## Volume per atom of Au2P3 (C2/m) as a function of share of P replaced by As

The aim was to find the share of P replaced by As for which the volume per atom of Au2P3 (C2/m) equals 19.24 Å³ within 0.20 Å³. All runs used PET-OMat-S in UPET. Calculations are available only at the following settings: 0, 16.7, 66.7, 83.3 and 100 %.

An initial calculation at 83.3 % yields 22.65 Å³. This is too high, and since the direction of change is not yet known, a second run was made at 16.7 %. It gives 19.90 Å³. A linear estimate from the last two results places the target near 1 %. At the closest available setting, 0 %, we obtain 19.36 Å³. With the target of 19.24 Å³ reproduced within the tolerance, the search is complete.